Tuning the mean nearest-neighbour distance of AlGa2In3P6 (Cm) through the biaxial strain in the (001) plane

This section asks which biaxial strain in the (001) plane gives AlGa2In3P6 (Cm) a mean nearest-neighbour distance of 2.399 Å, within 0.001 Å. Each run is an LDA calculation in VASP. The calculations are limited to a fixed set of settings, namely 0, +0.75, +1.5 and +2.25 %.

A first calculation at 0 % yields 2.385 Å. So far the value is too low. Since stretching a crystal usually moves its atoms apart, the next run moves to the side that this points to, with +0.75 %, and gives 2.392 Å. A linear estimate from the last two results puts the target near +1.50 %. We therefore run at +1.5 %, the closest available setting, and obtain 2.398 Å. This is close enough to the target of 2.399 Å, within the tolerance, and the search ends after three runs.